Setting the biaxial strain in the (001) plane for a target density in ZrVSiGe (Pmm2)

Calculations with PBEsol in GPAW are used to find the biaxial strain in the (001) plane at which the density of ZrVSiGe (Pmm2) comes to 6.24 g/cm³, within 0.01 g/cm³. The available runs cover -2.4, -1.2, 0, +1.2 and +2.4 % and nothing in between.

Starting from 0 %, the calculation gives 6.32 g/cm³. So far the result is too high, and stretching a crystal usually lowers its density. That points the search toward +1.2 %, where the value becomes 6.28 g/cm³.

The last two results, joined by a straight line, suggest about +2.4 %. At +2.4 %, the nearest setting on offer, the value is 6.24 g/cm³. The value meets the target of 6.24 g/cm³ within the tolerance. The search is complete after three runs.